We look for the strain along [0001] under uniaxial stress at which LiFeC2O6 (R32) has a uniaxial stress of -1.82 GPa, within 0.20 GPa. The runs use PBE in VASP 6.6.1. The set of settings for which results can be obtained is limited to -1.5, -0.75, +0.75 and +1.5 %.

At -0.75 %, the first run yields -0.87 GPa. The last result is too high, and more stretching needs more tensile stress. Accordingly, -1.5 % is tried next. It yields -1.81 GPa. This meets the target -1.82 GPa within the tolerance. The search ends, having taken two runs.